We want to find the share of Pt replaced by Pd at which TiPtGe (half-Heusler) has a lattice parameter a of 5.903 Å, to within 0.001 Å. The calculations are done with HSE06 in VASP. The runs can only be carried out at the following settings: 0, 25, 50, 75 and 100 %.

The first run, at 25 %, gives 5.922 Å. This is too high, and one point alone does not tell us which way to move. The second run, at 50 %, gives 5.915 Å. From a linear estimate through the two most recent runs, the target should lie at about 93 %. The next run is at 100 %, the nearest available setting, and gives 5.903 Å. That is close enough to the target, and no further run is needed.